We sought the strain along [001] under uniaxial stress at which the volume per atom of RuAs (Pnma) reaches 15.554 Å³ within 0.006 Å³, using PET-OMat-S calculations in UPET. Calculations are available only at the following settings: -3, -2, -1 and 0 %.

We began at 0 %, which yields 15.461 Å³. The first run used the extreme setting and returned a value that was too low. This left settings on a single side of it, of which −2 % was tried next. The result was 15.557 Å³. This lies within the tolerance of the target value, and the search therefore stops here. By interpolation, the setting that would give exactly 15.554 Å³ is estimated at about −1.94 %.